The task is to find which of 14 crystals that contain fluorine has a Debye temperature of 436.25 K, within 10.00 K. The Debye temperature is calculated for one candidate at a time with PBEsol in the unnamed plane-wave code.

The mean atomic mass of each candidate is already known and is listed below.

| candidate | mean atomic mass (u) |
|---|---|
| CsSnF3 (cubic perovskite) | 62 |
| K2MgZnF6 (Fm-3m) | 28 |
| BaSrMn2F12 (R-3m) | 35 |
| RbMgF3 (cubic perovskite) | 33 |
| SrCa2F6 (P-3m1) | 31 |
| MgF2 (Pbcn) | 21 |
| ZrSF2 (P4/mmm) | 40 |
| Nb2Ag2N3F3 (C2) | 50 |
| Sr2ScMnO5F (Pmmm) | 37 |
| LaLuF6 (P2/m) | 53 |
| KPdF3 (cubic perovskite) | 41 |
| MnCoF6 (R-3) | 28 |
| RbSeCF3 (P2_1/c) | 39 |
| RbK5F6 (C2/m) | 33 |

Earlier results show that Debye temperatures of crystals that contain fluorine mostly fall as their mean atomic masses rise. The choice of candidates follows this. The first candidate is RbK5F6. Its Debye temperature comes out as 305.18 K. The result falls short of the target. The next candidate has a lower mean atomic mass: MgF2 (21 u), which gives 583.81 K. The result exceeds the target. The next candidate has a higher mean atomic mass: SrCa2F6 (31 u), which gives 439.94 K. The result matches the target, which identifies this crystal as the one sought and ends the search.